At which biaxial strain in the (0001) plane does the strain normal to the plane of GaInAsP (P3m1) come to -1.2 %, within 0.1 %? To answer this, PET-OMAD-S calculations are run in UPET at several settings. No run can be made at settings other than -2.4, -1.2, +1.2 and +2.4 %.

Starting at -1.2 %, the calculation returns 0.6 %.

Because a crystal that is stretched in a plane usually gets thinner across it, and the value so far is too high, the workflow moves to +2.4 %. This run gives -1.2 %. This value matches -1.2 % within the tolerance, which ends the search.